### Progress on finding the strain along [110] under uniaxial stress that gives BP (zinc blende) the wanted lattice thermal conductivity at 300 K

For BP (zinc blende) we set out to find the strain along [110] under uniaxial stress at which its lattice thermal conductivity at 300 K reaches 531.45 W/(m K), within 1.00 W/(m K), by calculation with PBEsol in VASP 6.6.1. Our runs are restricted to -1.5, -1, -0.5 and 0 %, which means any answer must come from among these points.

At -1 %, the first calculation returned 528.85 W/(m K). The result lay too low. To learn which way to move, we ran a second calculation at 0 %, giving 517.28 W/(m K). Since the previous step led away from the target, the next run was placed on the opposite side, at -1.5 %, giving 535.84 W/(m K). With the neighbouring settings -1.5 % and -1 % bracketing the target of 531.45 W/(m K) but neither result within the tolerance, the search concluded without success. Of the two, -1 % came nearest, at 528.85 W/(m K). Linear interpolation between them gives an estimate of about -1.19 %.